**Solving for biaxial strain in the (100) plane: the volume per atom of RuCS (Pmn2_1)**

At which biaxial strain in the (100) plane does the volume per atom of RuCS (Pmn2_1) reach 11.68 Å³, within 0.03 Å³? PBE calculations in VASP answer this. Only -3.6, -2.4, -1.2 and 0 % are available as settings for the runs.

At 0 %, the first calculation yields 11.89 Å³.

We know that stretching a crystal usually gives it more volume. With the current value too high, this points to -1.2 %, which yields 11.69 Å³. The search ends at -1.2 %, where the value of 11.69 Å³ meets the target, after two runs.